Target: a net spin moment per atom of 0.344 μB, within 0.070 μB, among 13 films with (001) faces. Candidates are run one by one with PBEsol in GPAW. Earlier calculations give the following mean nearest-neighbour distance for the candidates.

| candidate | crystal structure | film | mean nearest-neighbour distance (Å) |
|---|---|---|---|
| FeMoSi2(001) | P2_1 | 4.7 Å | 2.395 |
| Ni(001) | fcc | 6.9 Å | 2.410 |
| Mn2AgPdAs2(001) | P-4m2 | 19.5 Å | 2.614 |
| Fe2CoPd(001) | Cmcm | 6.1 Å | 2.446 |
| MnGa(001) | P2_13 | 7.1 Å | 2.435 |
| Fe2MoB4(001) | Immm | 6.3 Å | 1.942 |
| CoCu2(001) | I4/mmm | 5.5 Å | 2.459 |
| FeCo(001) | Imma | 11.9 Å | 2.400 |
| VO2(001) | rutile | 4.2 Å | 1.805 |
| MnAs(001) | Pnma | 6.0 Å | 2.375 |
| Co2Ru(001) | C2/m | 11.4 Å | 2.444 |
| FeSi(001) | P2_13 | 6.6 Å | 2.290 |
| Co2C(001) | Pnnm | 7.1 Å | 1.852 |

Earlier results show a pattern for films with (001) faces. Those with a larger mean nearest-neighbour distance mostly also have a larger net spin moment per atom, which guides the next pick.

For Mn2AgPdAs2(001), the first candidate, the result is 1.394 μB. That is too high, so a crystal with a smaller mean nearest-neighbour distance is next: FeSi(001), at 2.290 Å. It gives 0.335 μB. The match to 0.344 μB identifies this crystal as the one sought. Two runs were made in all.